Among 14 films with (100) faces, the one sought has a maximum atomic spin moment of 2.081 μB, allowing 0.100 μB. Its maximum atomic spin moment is obtained candidate by candidate with r2SCAN in the unnamed plane-wave code.

Below, the density of states near the Fermi level of each candidate is given as found in earlier calculations.

```
candidate,crystal structure,film,DOS within 0.2 eV of the Fermi level (states/eV per atom)
Y5Mn5Al3Ga2(100),–,"10 Å, Ga at the surface",0.76
TiAl2Cu3(100),–,"11 Å, Ti at the surface",0.39
VO2(100),Pnma,4.6 Å,0.27
Al4Co2Cu3(100),–,"9 Å, Co at the surface",0.38
LiZn2Ru(100),–,"7 Å, Li at the surface",0.40
Fe2Co3Pt(100),–,"8 Å, Pt at the surface",0.69
MnGa2Ni4Re(100),–,"8 Å, Re at the surface",0.67
Zr2TiVSi4(100),–,"8 Å, V at the surface",0.49
Al4Co3Ni2Ru3(100),P2/m,6.1 Å,0.74
CaRuO3(100),Pnma,11.1 Å,0.20
MnGa2Ni4W(100),–,"8 Å, W at the surface",0.78
AlCo3Cu5(100),–,"8 Å, Co at the surface",0.52
Y5Mn5Al3As2(100),–,"10 Å, As at the surface",0.63
MnGaNi2(100),–,"8 Å, Mn at the surface",0.56
```

The choice is guided by earlier results for films with (100) faces: those with a higher density of states near the Fermi level mostly have a larger maximum atomic spin moment.

MnGa2Ni4Re(100) comes first. Its maximum atomic spin moment is 3.579 μB. With the result too high, LiZn2Ru(100) is chosen for its lower density of states near the Fermi level of 0.40 states/eV per atom. It returns 0.980 μB. Joining the two latest results by a straight line points to a density of states near the Fermi level of roughly 0.51 states/eV per atom. AlCo3Cu5(100), with 0.52 states/eV per atom, is nearest among those left and yields 2.138 μB. This crystal matches the target of 2.081 μB and is the one that was looked for. The search ends after three runs.